Hf3TiS8 (I-42m): reaching a set band gap by adjusting pressure

My target is a band gap of 0.66 eV for Hf3TiS8 (I-42m), with a tolerance of 0.01 eV. I vary the pressure and calculate each setting with optB88-vdW in VASP 6.6.1. Before these calculations, the structures had been relaxed with PBEsol. For this question I am limited to the settings 0, 3, 6 and 9 GPa, and I cannot place runs between them.

I started at 9 GPa, which gives 0.58 eV. First run: extreme setting, value too low. Remaining settings lie on one side. Run at 3 GPa gives 0.64 eV.

Drawing a straight line through the last two results, I estimate the target at roughly 1.0 GPa. I ran the closest available setting, 0 GPa, and got 0.67 eV. With that, the target of 0.66 eV is met within the tolerance, after three runs in total.